**Looking for the right minimum optical phonon frequency among crystals that contain silver**

Which of 10 crystals that contain silver has a minimum optical phonon frequency of 58 cm⁻¹, within 2 cm⁻¹? To find out, we calculate the minimum optical phonon frequency with SevenNet-l3i5 in SevenNet, one candidate at a time. From previous calculations, the candidates have these values of bulk modulus:

| candidate | structure | bulk modulus (GPa) |
|---|---|---|
| CoCuAgIr | P3m1 | 174.9 |
| ZnAg2SiS4 | Pmn2_1 | 58.7 |
| AlGa3Ag4Te8 | C2 | 39.2 |
| Cs4AgF5 | C2/m | 6.4 |
| CoAgSb4 | P2_1/c | 71.5 |
| Al5Cu2Ag2Rh | Cm | 109.1 |
| Co2NiAg | I4/mmm | 181.3 |
| MgAg2SnS4 | Ama2 | 49.5 |
| Al6CoCu2Ag | P3m1 | 106.0 |
| InCuAg2 | Pmm2 | 94.2 |

Previous results give us a rule of thumb for crystals that contain silver. When their bulk modulus is higher, their minimum optical phonon frequency is mostly higher too, and this guides the choice. We start with Co2NiAg, which comes out at 121 cm⁻¹. The result is above the target, so we turn to a crystal with a lower bulk modulus, namely ZnAg2SiS4 (58.7 GPa), which gives 32 cm⁻¹. The last two results, joined by a straight line, reach the target at a bulk modulus of about 94.5 GPa. Among the remaining crystals, InCuAg2 is nearest with 94.2 GPa, giving 59 cm⁻¹. This crystal fits the target of 58 cm⁻¹, and the search ends here.